Tuning the uniaxial stress of WMoN2 (Pmm2) by strain along [100] under uniaxial stress

To find the strain along [100] under uniaxial stress giving WMoN2 (Pmm2) a uniaxial stress of 3.539 GPa (tolerance 0.800 GPa), a series of PBE calculations was run in VASP 6.6.1. Permitted settings for the runs: -1.5, -0.75, +0.75 and +1.5 %.

The search starts at -0.75 %, with a result of -4.086 GPa. More stretching needs more tensile stress, and the value so far is too low. The next run accordingly uses +1.5 % and yields 7.436 GPa.

A straight line through the last two runs reaches the target at about +0.74 %. The nearest available setting is +0.75 %, which gives 3.838 GPa. This meets the target of 3.539 GPa within the tolerance, and the search stops here.